Calculations with PET-OMat-S in UPET were used to determine the pressure at which Ni8SiGe3 (P-6m2) attains a volume per atom of 11.18 Å³, within 0.03 Å³. Within this study, runs can be made at 0, 4, 8 and 12 GPa and at no other setting.

Our initial setting of 0 GPa gives 11.63 Å³.

At this stage the result was too high. It is known that pressure lowers the volume per atom, so 8 GPa was chosen next, giving 11.17 Å³.

The result agrees with the target of 11.18 Å³ within the tolerance, so the search stopped here.